Among 9 crystals of space group P3m1, we look for one with a minimum direct gap of 0.77 eV, to within 0.06 eV. Each candidate is calculated in turn with LDA, using SIESTA.

For every candidate we already have the mean atomic mass, and the table gives it.

```
candidate,mean atomic mass (u)
AlGe2SbSe5,76.5
ZnCdSeS,72.2
SnPbP2,97.0
CaMg2BiP,65.7
Be2SbI,66.7
Be2AsI,55.0
Al4AsP3,34.5
SiGe2C3,34.9
Zn6SeS5,52.6
```

In earlier results for crystals of space group P3m1, the mean atomic mass and the minimum direct gap mostly move in opposite directions: a higher mean atomic mass tends to come with a smaller minimum direct gap. This informs which candidate we take.

The first candidate is AlGe2SbSe5, and its minimum direct gap comes out as 0.53 eV.

That is too low, so we turn to a crystal with a lower mean atomic mass: ZnCdSeS, whose mean atomic mass is 72.2 u. It gives 0.69 eV.

Treating the last two results as lying on a straight line, we expect the target near a mean atomic mass of 70.0 u. We take Be2SbI, whose mean atomic mass of 66.7 u is closest, and get 0.76 eV.

That matches the target of 0.77 eV, so this crystal is the one sought.